The share of Ge replaced by Si at which Mg2Ge (antifluorite) attains a prescribed Young's modulus

We determine the share of Ge replaced by Si for which the Young's modulus of Mg2Ge (antifluorite) comes to 108.5 GPa, within 0.7 GPa, by a sequence of calculations with PET-OMat-S in UPET. At settings other than 0, 25, 50, 75 and 100 %, no runs could be done.

Starting at 0 %, one obtains 89.5 GPa. Since the search began at an end of the range and the result there is too low, only one side of the range is left to examine. The calculation at 25 % gives 97.5 GPa. By a linear estimate based on the last two runs, the target lies at about 59 %. The next run is therefore at 50 %, with the result 104.2 GPa. A linear estimate from the last two results places the target near 66 %. The run is made at 75 %, the closest available setting, and yields 108.3 GPa. This result is close enough to the target of 108.5 GPa, so the search stops here, after four runs in total.